Search among films that contain hafnium for a wanted ionisation energy

The question was which of 15 films that contain hafnium would give an ionisation energy of 6.661 eV, with a tolerance of 0.100 eV. Candidates were calculated one after the other with r2SCAN in VASP. Before these calculations, the structures were relaxed with PBEsol.

We started from the band gap of the candidates, which earlier calculations had already provided, as given below.

```
candidate,crystal structure,film,band gap (eV)
Hf5S2O8(100),–,"12 Å, S at the surface",1.87
Hf3Se2O4(100),–,"8 Å, Se at the surface",1.16
ZrHfO4(001),P2_1,10.5 Å,2.69
HfTiO4(010),P2_12_12,10.1 Å,3.24
Zr3Hf2O10(001),–,"8 Å, Hf at the surface",3.74
Zr4HfO10(101),I4/m,8.5 Å,4.43
Hf3SiO8(100),Cmmm,9.9 Å,2.29
Hf2SeO3(001),–,"10 Å, Se at the surface",2.57
Hf2Ti2SeO7(100),–,"8 Å, Se at the surface",3.00
MgHfTiO5(001),C2/m,10.1 Å,2.19
HfSiO4(100),P4/nbm,7.5 Å,4.53
Hf2Ti2SO7(100),–,"8 Å, S at the surface",3.28
HfTeO(11-20),P3m1,8.8 Å,1.38
HfPtSn2Te8(110),–,"11 Å, Hf at the surface",0.39
HfO2(100),–,"8 Å, O at the surface",4.55
```

Earlier results for films that contain hafnium showed that those with a larger band gap mostly had a higher ionisation energy, and this guided the choice of candidates.

1. HfO2(100) was taken first, and its ionisation energy came out at 7.492 eV.
2. The result was above the target, and we moved to a smaller band gap with Zr3Hf2O10(001) (3.74 eV), which gave 5.574 eV.
3. A straight line through the last two results put the target at a band gap of about 4.20 eV. Of the candidates left, Zr4HfO10(101) came nearest, at 4.43 eV, and it gave 6.619 eV.

That result matched 6.661 eV within the tolerance, so the search stopped after three runs.